To find the biaxial strain in the (001) plane at which Zr4CN3 (Cmmm) has a mean nearest-neighbour distance of 2.316 Å (within 0.001 Å), calculations were run with MACE-MPA-0 using MACE 0.3.16. Within this data set, results can only be looked up at -0.75, 0, +0.75 and +1.5 %.

At -0.75 %, the first calculation gives 2.293 Å. The current value is too low, and stretching a crystal usually moves its atoms apart. The search therefore moves to +0.75 %, which gives 2.311 Å. The last two runs define a straight line that meets the target at about +1.17 %. The nearest setting available is +1.5 %, where the calculation gives 2.316 Å. The result is within the tolerance, so the search stops here.